## Screening of crystals that contain indium for a target Debye temperature

We searched 12 crystals that contain indium for a crystal whose Debye temperature equals 338.03 K to within 10.00 K, calculating one candidate at a time with LDA in the unnamed plane-wave code.

The mean nearest-neighbour distance of each candidate, known from earlier calculations, is listed below.

```
candidate                  mean nearest-neighbour distance (Å)
Y2ScInN4 (R-3m)                                          2.318
Ga3InCu4O8 (C2/m)                                        1.860
GaIn3SbP3 (R3m)                                          2.468
In4Bi3Sb (P-43m)                                         2.836
ScGaIn2O6 (R3)                                           2.010
In4SbN3 (P-43m)                                          2.269
In4SeS5 (C2)                                             2.542
Ga3InSbP3 (R3m)                                          2.415
In4PN3 (P-43m)                                           2.211
AlInO3 (cubic perovskite)                                1.970
ScInO3 (R-3)                                             2.053
TiInN2 (P4/mmm)                                          2.185
```

Earlier results for crystals that contain indium showed that those with a larger mean nearest-neighbour distance mostly had a lower Debye temperature. This guided the choice of candidates.

Starting with AlInO3, we obtained 594.87 K.

The result was too high, so a crystal with a larger mean nearest-neighbour distance was chosen next: Ga3InSbP3, with a mean nearest-neighbour distance of 2.415 Å. It gave 336.41 K.

With this result, the crystal that was looked for had been found.